### Which share of S replaced by Se gives Sc4S3O3 (R32) the right density

The question here is at which share of S replaced by Se the density of Sc4S3O3 (R32) reaches 3.548 g/cm³, within 0.080 g/cm³. We'll answer it with PBE calculations in the unnamed code. Keep in mind that the choices are 0, 33.3, 66.7 and 100 %. We can't do a run at any other setting.

Our first run is at 0 %, and it comes out at 3.341 g/cm³. Too low on the first try, and that was at the end of the range, so there is nothing further in that direction. We go to 66.7 %, which comes out at 4.088 g/cm³. If you draw a straight line through the last two points, it reaches the target near 18 %. So we go to 33.3 %, the closest available, and get 3.725 g/cm³. Neither 0 % nor 33.3 % gets within the tolerance of the target, even though 3.548 g/cm³ falls between their results and there is no setting in between. Of the two, 33.3 % comes closest, at 3.725 g/cm³. Drawing a line between them, we'd expect to reach the target near 18 %.